### A crystal with a given band gap among crystals that contain lead

Goal: a band gap of 0.94 eV, within 0.08 eV, among 10 crystals that contain lead. Candidates are calculated singly with WC in FLEUR MaX-R8.1. All calculations start from structures that had been relaxed with PBEsol. The following table gives the known mean atomic mass for every candidate.

\begin{tabular}{lrr}
\hline
candidate & structure & mean atomic mass (u) \\
\hline
NdAuPb & P-3m1 & 182.80 \\
Cu2PbO2 & C2/c & 73.26 \\
Cd2PbTe3 & P3m1 & 135.80 \\
PbBi & rock salt & 208.09 \\
Pb2TeSe & P4/mmm & 155.24 \\
CaTi2PbO6 & P4/mmm & 43.90 \\
Si5PbN8 & F-43m & 32.83 \\
CdPb3S4 & R-3m & 107.78 \\
Sc3GaPb & Pm-3m & 82.36 \\
ZrRuPb2O6 & Fm-3m & 70.27 \\
\hline
\end{tabular}

Earlier results hold a useful trend for crystals that contain lead. Their band gaps mostly fall as their mean atomic masses rise, so a higher mean atomic mass points to a smaller band gap, and this guides the choice.

1. Starting with PbBi, the band gap comes out as 0.00 eV.
2. The value falls short of the target. A crystal with a lower mean atomic mass is next, Cd2PbTe3 with 135.80 u, and it gives 0.94 eV.

This is the crystal sought. It was found after two runs.